Using GPAW 26.7.0 with PBEsol, we search for the pressure giving SiC (wurtzite) a mean nearest-neighbour distance of 1.883 Å, within 0.001 Å. The available settings are 0, 1.5, 3 and 6 GPa, and runs are limited to these.

First, at 3 GPa: 1.879 Å. It is known that pressure usually brings the atoms closer together. As the current value is too low, the search moves to 0 GPa and obtains 1.887 Å. Drawing a straight line through the last two points puts the target near 1.5 GPa. We run the closest available setting, 1.5 GPa, and get 1.883 Å. That is close enough to the target of 1.883 Å, and the search stops here.